## Formation energy of Ge5SnN8 (Pm) as a function of share of Ge replaced by Si

The aim is to find the share of Ge replaced by Si at which Ge5SnN8 (Pm) has a formation energy of -0.57 eV/atom within 0.04 eV/atom, using PBEsol calculations in VASP. Runs are available only at 0, 40, 60, 80 and 100 %.

The first run, at 80 %, gives -0.78 eV/atom. The value falls short of the target. With a single point the direction is unknown, so the next run is at 100 %, giving -0.93 eV/atom. A linear estimate from the last two runs puts the target near 52 %. The closest setting available is 60 %, and it yields -0.59 eV/atom. This meets the target of -0.57 eV/atom within the allowed deviation. No further runs are needed.